Target: volume per atom of 12.094 Å³ for V2AlC (P6_3/mmc), within 0.030 Å³. Setting to vary: biaxial strain in the (0001) plane. Calculations with PBEsol in GPAW 26.7.0. Settings are limited to -2, -1, 0, +1 and +2 %. Other values cannot be run.

Initial setting 0 %. Got 11.771 Å³. The result is too low. From physics, stretching a crystal usually gives it more volume. So the search goes to +2 %. It gives 12.087 Å³. Close enough to 12.094 Å³. Search done after two runs.